### Sc3AlN4 (P-43m): choosing the strain along [110] under uniaxial stress to obtain a given transverse strain

The question is at which strain along [110] under uniaxial stress the transverse strain of Sc3AlN4 (P-43m) reaches 0.52 %, to within 0.05 %. Calculations with VASP at the PBEsol level are used to answer it. Calculations are, however, available only at -1.5, -0.75, +0.75 and +1.5 %, so the answer must be drawn from these settings alone.

A first calculation at −0.75 % produces 0.26 %.

−1.5 % is the setting taken next. The reasoning is straightforward: the value is at present too low, and a crystal that is stretched in one direction usually shrinks across it. At −1.5 % the calculation gives 0.51 %.

As this is within the tolerance of the target, the search is complete, having required two runs in all.